A target volume per atom among crystals of space group R-3 that contain tellurium

The question is which of 11 crystals of space group R-3 that contain tellurium has a volume per atom of 24.601 Å³, within 0.600 Å³. We calculate the volume per atom with PBE in VASP 6.6.1, one candidate at a time. What we already know for every candidate is the mean atomic mass, listed here.

```json
[
  {"candidate": "WTeO6", "mean atomic mass (u)": 51},
  {"candidate": "Li6TeO6", "mean atomic mass (u)": 20},
  {"candidate": "V2Te3", "mean atomic mass (u)": 97},
  {"candidate": "TiTeH2O6", "mean atomic mass (u)": 27},
  {"candidate": "WTeSe6", "mean atomic mass (u)": 98},
  {"candidate": "ZrTeH2O6", "mean atomic mass (u)": 32},
  {"candidate": "Y6TeO12", "mean atomic mass (u)": 45},
  {"candidate": "Mn3TeO6", "mean atomic mass (u)": 39},
  {"candidate": "HfTeH2O6", "mean atomic mass (u)": 40},
  {"candidate": "VCrTe3", "mean atomic mass (u)": 97},
  {"candidate": "MoTe3O12", "mean atomic mass (u)": 42}
]
```

So for crystals of space group R-3 that contain tellurium, the earlier results suggest a rule: when the mean atomic mass is higher, the volume per atom is mostly larger too. We use that to pick candidates.

1. So we try MoTe3O12 first, and the volume per atom is 12.750 Å³.
2. The value is below the target, so we move to V2Te3, with its higher mean atomic mass of 97 u. It gives 24.992 Å³.

Since the result is within the tolerance of the target value, this is the crystal we wanted.